# Identifying a crystal with a set minimum direct gap among crystals that contain nitrogen

The aim is a minimum direct gap of 2.01 eV (within 0.10 eV) among 11 crystals that contain nitrogen. vdW-DF-cx calculations in SIESTA treat one candidate at a time. The table below lists the mean nearest-neighbour distance of each candidate, known from earlier calculations.

```
candidate	structure	mean nearest-neighbour distance (Å)
BN	P-6m2	1.4587
BN	P6_3/mmc	1.4585
BN	rock salt	1.7520
GaAl3N4	P3m1	1.9129
HfBN2Cl	I-4m2	1.7956
RbTiCuN2	P-4m2	2.1994
ZrTi3N4Cl4	Cmm2	2.1638
BN	Fmm2	1.4583
ZnSiN2	Pna2_1	1.8243
HfPN3	Amm2	1.7449
Al2GaInN4	P-42m	1.9553
```

Within crystals that contain nitrogen, previous results link a larger mean nearest-neighbour distance mostly to a smaller minimum direct gap. The next candidate is chosen with this in mind.

For BN (Fmm2), the first candidate, the calculated minimum direct gap is 4.38 eV. A larger mean nearest-neighbour distance is needed, and ZnSiN2 (1.8243 Å) is calculated next, returning 3.74 eV. Next is ZrTi3N4Cl4, whose mean nearest-neighbour distance of 2.1638 Å is larger. Its result is 0.80 eV. Following a straight line through the last two results points to a mean nearest-neighbour distance of roughly 2.0241 Å. The nearest candidate, Al2GaInN4 with 1.9553 Å, gives 1.96 eV. This crystal is the one sought, and the search ends after four runs.